Setting the mean nearest-neighbour distance of AlInCu2S4 (I-4) by biaxial strain in the (001) plane

We looked for the biaxial strain in the (001) plane that brings the mean nearest-neighbour distance of AlInCu2S4 (I-4) to 2.3340 Å (tolerance 0.0010 Å), calculating with PBE in VASP 6.6.1. The settings open to us are limited to -2, -1, 0, +1 and +2 %.

The first run, at −1 %, gives 2.3219 Å. So far the result is too low, and stretching a crystal usually moves its atoms apart. That points to 0 %, which gives 2.3267 Å.

The result moved towards the target without reaching it. Going further, to +1 %, gives 2.3318 Å. The change was in the right direction but too small, so the next run is at +2 %, giving 2.3369 Å. The target of 2.3340 Å is bracketed by +1 % and +2 %, which sit next to each other among the settings. Neither result is within the tolerance. +1 % is the nearer, at 2.3318 Å, and a straight line between the two reaches the target at about +1.4 %.